The search ran over 9 crystals of space group R-3, looking for a minimum direct gap of 5.8 eV within 0.2 eV. Candidates were calculated one after another with G0W0@PBEsol in VASP 6.6.1. The geometries came from an earlier relaxation with PBE.

The mean atomic mass of every candidate was already known and was listed as follows.

| candidate | mean atomic mass (u) |
|---|---|
| LiBiO3 | 52.8 |
| La2TeO6 | 55.7 |
| MgSiO3 | 20.1 |
| HfWH2O6 | 46.0 |
| Al2O3 | 20.4 |
| HfMoH2O6 | 37.2 |
| Li2WGeO6 | 36.6 |
| La2MoO6 | 52.2 |
| LiTaO3 | 47.2 |

The choice was guided by earlier results for crystals of space group R-3, where those with a higher mean atomic mass mostly had a smaller minimum direct gap.

The search began with La2MoO6, at 4.0 eV. The value was too low. Next came Li2WGeO6, a crystal with a lower mean atomic mass (36.6 u), and it gave 4.5 eV. To bring the value up, the next pick had a lower mean atomic mass. It was Al2O3, whose mean atomic mass was 20.4 u, and the result was 8.3 eV. The search came up empty. What we had computed, together with the rule behind the search, put the wanted mean atomic mass between 20.4 u and 36.6 u. When we went through the candidates not yet tried, none of them had a mean atomic mass in that interval. Our closest result was 4.5 eV, for Li2WGeO6.